Identifying, among crystals of four elements, a crystal with a given volume per atom

To find which of 12 crystals of four elements reaches a volume per atom of 23.57 Å³ to within 0.20 Å³, candidates were calculated in turn using PBE+U as implemented in VASP 6.6.1. The candidates are listed below together with their known mean atomic masses.

```
candidate,structure,mean atomic mass (u)
Li2NiW2O8,P-1,43.7
Nd2EuTa2O9,Cmc2_1,67.6
MgV2Ni2O8,P2_1/c,28.6
Cs2MnTl2O4,P2_1/m,88.2
Li2MnCu2O4,Cmcm,28.9
FeCoGeO4,Pnma,35.9
Mn2Ag2OF6,Fd-3m,41.4
Gd4Ni2PtC5,C2/m,83.5
VFeRuO6,P4_2nm,33.8
YCrSeO6,P-31c,35.1
Eu3Fe2Rh6B6,Fmmm,73.5
LiNi2SnF9,Cccm,31.8
```

Among crystals of four elements, a higher mean atomic mass has in earlier results mostly gone with a larger volume per atom, which served as a guide in choosing the next candidate. Starting with Mn2Ag2OF6, the calculation gives a volume per atom of 13.88 Å³. Too low a value calls for a higher mean atomic mass, so Cs2MnTl2O4, with 88.2 u, follows and gives 23.59 Å³. This crystal is therefore the one that was sought, and the search ended there.